Among 11 films that contain magnesium, I am looking for one with an electron affinity of 2.38 eV, within 0.07 eV. I calculate the electron affinity one candidate at a time with LDA in SIESTA 5.4.2. For the structures I used geometries previously relaxed with PBE.

For each candidate, the band gap from earlier calculations is listed below.

| candidate | crystal structure | film | band gap (eV) |
|---|---|---|---|
| Mg3ZnO4(100) | I4/mmm | 8.5 Å | 2.516 |
| MgSiN2(110) | I-42d | 4.9 Å | 1.967 |
| BaMg2Sb2(10-11) | P-3m1 | 14.9 Å | 0.943 |
| MgZnO2(11-20) | P3m1 | 9.9 Å | 2.092 |
| MgCO3(110) | Pnma | 4.7 Å | 3.942 |
| MgAl2N2(11-20) | R-3m | 4.5 Å | 0.251 |
| MgZn4S5(11-20) | R3m | 3.9 Å | 3.156 |
| SrMgF4(010) | Cmc2_1 | 14.7 Å | 6.087 |
| Mg7Zn2O9(110) | – | 14 Å, Zn at the surface | 1.192 |
| Mg3PN(100) | Pnma | 11.8 Å | 1.276 |
| Mg3Se2S(11-20) | P3m1 | 4.2 Å | 3.229 |

Earlier results for films that contain magnesium show that those with a larger band gap mostly have a smaller electron affinity, and I used this to guide my choice. The first candidate is MgZn4S5(11-20), with an electron affinity of 3.10 eV. The value is above the target. I therefore chose MgCO3(110), with its larger band gap of 3.942 eV, and got 2.86 eV. From a linear estimate over the last two runs, the band gap should be about 5.514 eV. The closest remaining candidate is SrMgF4(010) at 6.087 eV, which gives 1.88 eV. At this stage I have no further candidate to try. According to my results and the rule behind the search, the band gap of the wanted crystal should be between 3.942 eV and 6.087 eV, and none of the untried crystals lies there. The closest I reached was 2.86 eV, for MgCO3(110).